My goal was to find, among 12 crystals of space group R-3m, one whose density of states near the Fermi level comes to 0.25 states/eV per atom within 0.01 states/eV per atom. I ran rVV10 calculations in VASP for one candidate at a time.

The mean atomic mass is already known for every candidate, and I list it below.

| candidate | mean atomic mass (u) |
|---|---|
| Ge2C3 | 36.26 |
| Si2C3 | 18.44 |
| PbS2 | 90.44 |
| Ga2TeSe2 | 85.00 |
| GeSb2Se4 | 90.29 |
| Ga2Te2Se | 94.72 |
| Ta2Al3Pt | 106.32 |
| Sn2C3 | 54.69 |
| Ge2Sn3 | 100.28 |
| Ga3Ge2 | 70.89 |
| Ga2GeTe4 | 103.21 |
| GaAgO2 | 52.40 |

From what we already know about crystals of space group R-3m, a higher density of states near the Fermi level usually comes with a higher mean atomic mass. That guided the next pick. I started with Ta2Al3Pt, whose density of states near the Fermi level came out at 0.45 states/eV per atom. That was too high. I tried Ga3Ge2 next, with a mean atomic mass of 70.89 u, which is lower, and found 0.45 states/eV per atom. The result exceeded the target, and a candidate with a lower mean atomic mass was chosen, Ge2C3 at 36.26 u. This gave 0.16 states/eV per atom. A straight line through the last two results puts the target at a mean atomic mass of about 47.01 u. Of the crystals left, GaAgO2 comes nearest (52.40 u), and it gave 0.16 states/eV per atom. As the last result was too low, the search moved to a higher mean atomic mass and took Sn2C3 (54.69 u), giving 0.25 states/eV per atom. So this one fits, and I did not need to look further.